We search among 14 films with (001) faces for a crystal with an electron affinity of 3.51 eV, within 0.10 eV. We calculate the electron affinity for one candidate at a time with HSEsol in VASP 6.6.1. Before computing these values, we optimize the structures with PBEsol. Earlier calculations provide the band gap of each candidate, listed in the following table.

```
candidate      crystal structure                     film  band gap (eV)
SnTe(001)              rock salt                    9.4 Å            0.5
RhAsTe(001)                P2_13                   15.4 Å            0.6
TiO2(001)               P4_2/mnm                    7.4 Å            3.0
Sr3Pb2S5(001)                  –  15 Å, Pb at the surface            1.9
MgHfTiO5(001)               C2/m                   10.1 Å            3.3
HfO2(001)                 P2_1/c                   10.3 Å            5.3
PbTe(001)              rock salt                    9.7 Å            1.2
Sr2TiO4(001)              I4/mmm                    6.3 Å            3.4
TiGe2O6(001)                  C2                    5.8 Å            4.1
SrInP(001)                     –   9 Å, In at the surface            0.6
LiCl(001)              rock salt                   10.1 Å            7.1
TaInO4(001)                 P2/c                    5.2 Å            4.4
HfTiO4(001)                 P2/c                    5.0 Å            4.5
Sr3Cd2S5(001)                  –  15 Å, Cd at the surface            1.2
```

The choice of candidates follows a trend seen in earlier results for films with (001) faces. In these, a larger band gap usually comes with a smaller electron affinity.

LiCl(001) comes first, with a calculated electron affinity of 0.98 eV.

Since the result is too low, the next candidate has a smaller band gap. MgHfTiO5(001) (3.3 eV) gives 3.47 eV.

The value matches the target of 3.51 eV within the tolerance, so this crystal ends the search after two runs.